Strain along [0001] under uniaxial stress required for a target mean nearest-neighbour distance in GaAlN2 (P3m1)

The question is which strain along [0001] under uniaxial stress brings the mean nearest-neighbour distance of GaAlN2 (P3m1) to 1.9306 Å, within 0.0009 Å. Calculations with PET-OMat-S in UPET 0.3.1 answer it. The available settings are limited to -1.5, -0.75, 0, +0.75 and +1.5 %.

The first run, at 0 %, gives 1.9222 Å. Stretching a crystal usually moves its atoms apart. With the value too low, the next run uses +1.5 % and gives 1.9312 Å. This is within tolerance. The search ends.